The target is a maximum instantaneous d-shell moment of 2.34 μB with a tolerance of 0.03 μB, among 12 crystals that contain carbon. Calculations use PBEsol+DMFT in w2dynamics 1.1.5 on the bands of Quantum ESPRESSO 7.5, one candidate at a time. The crystal structures had been relaxed with r2SCAN before these calculations. The calculations assume a paramagnet at 600 K.

Earlier calculations give the maximum lasting d-shell moment of each candidate:

```
candidate	max. lasting moment of a d shell (μB)
TiMo3CN3 (P3m1)	0.16
TiTa2AlC2 (P6_3/mmc)	0.00
Ni2BC (Amm2)	0.10
HfTaMoC3 (Imm2)	0.12
Ta2Nb2CN (P3m1)	0.09
Ti2CrSiC4 (P3m1)	1.60
TiSi2C3 (P3m1)	0.03
Ti4CO (I4_1md)	0.10
Mn5C2 (C2/c)	0.70
ZrTiC2 (P-3m1)	0.06
Nb6AlSnC2 (Fm-3m)	0.24
TiTaAlC (P-6m2)	0.05
```

Among crystals that contain carbon, a larger maximum lasting d-shell moment has mostly gone with a larger maximum instantaneous d-shell moment in earlier results, and the search uses this.

The search starts with TiSi2C3, which yields 1.46 μB. This is too low, so the next candidate has a larger maximum lasting d-shell moment: Ti2CrSiC4, at 1.60 μB. It gives 2.34 μB. This crystal is the one that was looked for, so the search ends after two runs.